For Al3Ir (R-3m), the strain along [1-100] under uniaxial stress is sought at which the density equals 7.60 g/cm³, within 0.01 g/cm³. Calculations with r2SCAN, carried out in VASP 6.6.1, provide the answer. The available settings are restricted to -2.4, -1.6, -0.8 and 0 %, and no intermediate values can be computed.

At 0 %, the starting point, the result is 7.53 g/cm³. The value obtained so far is too low. Since stretching a crystal usually lowers its density, the next run is made at -0.8 %, which gives 7.57 g/cm³. Drawing a straight line through the two most recent results, one expects the target at roughly -1.40 %. At -1.6 %, the nearest setting to this, the value is 7.60 g/cm³. The result is thus close enough to the target, and the search is complete after three runs.